We look for the isotropic strain that gives SiO2 (rutile) a volume per atom of 7.48 Å³, to within 0.04 Å³. Each run is a PBE calculation in the unnamed plane-wave code. For this search, the available settings are -3, -2.4, -1.2, -0.6 and 0 %. Values in between cannot be calculated.

Run one is at 0 %. It yields 8.05 Å³. We know that a stretched lattice has more volume per atom. The current value is too high. This points to -0.6 % as the next setting. The result is 7.90 Å³. Next comes a linear estimate. The last two runs point to about -2.28 %. At -2.4 %, the closest setting, the result is 7.48 Å³. That is close enough to 7.48 Å³. The search stops after three runs.